Setting the mean nearest-neighbour distance of Ca2Cu (Pnma) by adjustment of strain along [100] under uniaxial stress

For Ca2Cu (Pnma), the strain along [100] under uniaxial stress is varied until the calculated mean nearest-neighbour distance equals 2.8301 Å within 0.0007 Å. All runs use PBE+D3(BJ) in CP2K 2026.2. Calculations are available only at the following settings: 0, +1.2, +2.4 and +3.6 %.

At 0 %, the initial run gives 2.8488 Å.

With the first run at the limit of the range giving too high a value, the remaining settings all lie on one side of it. Of these, +2.4 % is taken next. The result is 2.8321 Å.

The change was in the correct direction but insufficient, so the search continues further to +3.6 %, where the value is 2.8303 Å.

This satisfies the tolerance, and the search is concluded.